### Search over strain along [0001] under uniaxial stress for a given transverse strain of Ti3SeS2 (P-6m2)

This search varies the strain along [0001] under uniaxial stress for Ti3SeS2 (P-6m2). The target transverse strain is 0.16 %, within 0.03 %. Each run is a calculation with PBE in VASP. The available settings are -1, -0.5, +0.5 and +1 %. No other setting can be run.

The first run, at +1 %, gives -0.29 %. Result so far: too low. From physics, a crystal that is stretched in one direction usually shrinks across it. The search therefore continues with -0.5 %, which gives 0.15 %. The result is close enough to the target. No further run is needed.